Among 14 crystals of three elements, we look for one with a mean nearest-neighbour distance of 1.9425 Å, within 0.0300 Å, calculating each candidate separately with PBEsol in Quantum ESPRESSO 7.5. Already available for all candidates is the mean atomic mass, shown in the table.

| candidate | mean atomic mass (u) |
|---|---|
| VAlC2 (P6_3mc) | 25.5 |
| MgTlGe (P6_3mc) | 100.4 |
| TaSbO5 (P1) | 54.7 |
| NbCuO3 (R-3) | 40.9 |
| Ni20Sn3B6 (Fm-3m) | 55.0 |
| ScZrCu2 (Pm) | 65.8 |
| Ga6AsP5 (Cm) | 54.0 |
| GaIn3P4 (R3m) | 67.3 |
| Al3CoIr2 (P-3m1) | 87.4 |
| MgSiO3 (R-3) | 20.1 |
| LiAuSn2 (P-3m1) | 110.3 |
| B2SbAs (R3m) | 54.6 |
| RbAuO (I4/mmm) | 99.5 |
| ZrIrSi2 (Pmc2_1) | 84.9 |

Earlier results indicate that, for crystals of three elements, the mean nearest-neighbour distance is mostly larger where the mean atomic mass is higher. The choice of candidates follows this pattern.

The search begins with MgTlGe. Its mean nearest-neighbour distance is 2.8101 Å.

Since the value is too high, we turn to VAlC2, with a lower mean atomic mass of 25.5 u. The result is 1.8997 Å.

The value falls short of the target, so the next choice is NbCuO3, whose mean atomic mass is higher at 40.9 u. Its result is 1.9487 Å.

With this result, the search has found its crystal after three runs.